Goal: find, among 11 crystals that contain magnesium, a crystal whose mean nearest-neighbour distance is within 0.009 Å of 2.698 Å. The mean nearest-neighbour distance of each candidate is calculated separately with SCAN+rVV10 in VASP 6.6.1. Already available is the mean atomic mass of every candidate, as shown below.

\begin{tabular}{lr}
\hline
candidate & mean atomic mass (u) \\
\hline
MgAlSbTe (R3m) & 75 \\
MgGaInO4 (R3m) & 39 \\
Mg2TeSe (I-42d) & 64 \\
Mg2TeS (Cm) & 52 \\
Mg4Te3S (Cm) & 64 \\
MgGaInSe4 (R3m) & 75 \\
Ba4MgO5 (I4/m) & 65 \\
Mg2GeSnAs2P2 (C2) & 56 \\
Mg2GeSnAs4 (I-4) & 67 \\
MgCd3Se2S2 (R3m) & 73 \\
MgGaInS4 (R3m) & 48 \\
\hline
\end{tabular}

Earlier results show a trend for crystals that contain magnesium. Those whose mean atomic mass is higher mostly have a larger mean nearest-neighbour distance, and this guides the selection.

1. The first candidate is Mg2TeS, with a mean nearest-neighbour distance of 2.536 Å.
2. The result falls short of the target. Moving to a higher mean atomic mass, we take Mg2TeSe (64 u), which gives 2.626 Å.
3. Since the value is below the target, the next candidate has a higher mean atomic mass: Mg2GeSnAs4 at 67 u, giving 2.501 Å.
4. The result for Mg2GeSnAs4 departs from the expected trend, which shows that the mean atomic mass is only a rough guide. The search proceeds. Since the value is below the target, the next candidate has a higher mean atomic mass: MgAlSbTe at 75 u, giving 2.699 Å.

The search therefore ends: this is the crystal sought.